I ran LAK in VASP to find the pressure at which LaCu2 (P6/mmm) reaches a Fermi velocity of 5.667 ×10⁵ m/s. The tolerance was 0.005 ×10⁵ m/s. Before these calculations, the structures were relaxed with PBEsol. At the moment the only settings I can compute are 0, 1.5, 3, 4.5 and 6 GPa.

Starting at 0 GPa, I got 5.711 ×10⁵ m/s.

Since the first run already used a setting at the end of the range, there was nowhere to go but back. Its value had been too high. I moved to 3 GPa. That run gives 5.658 ×10⁵ m/s.

The results at 0 GPa and 3 GPa bracket the target. The next run was at 1.5 GPa, in between, and gives 5.682 ×10⁵ m/s.

No setting meets the tolerance. 1.5 GPa and 3 GPa are neighbours, and the target of 5.667 ×10⁵ m/s falls between their results. Both miss it by too much. The nearest is 3 GPa at 5.658 ×10⁵ m/s. Interpolating linearly, the target would be reached near 2.4 GPa.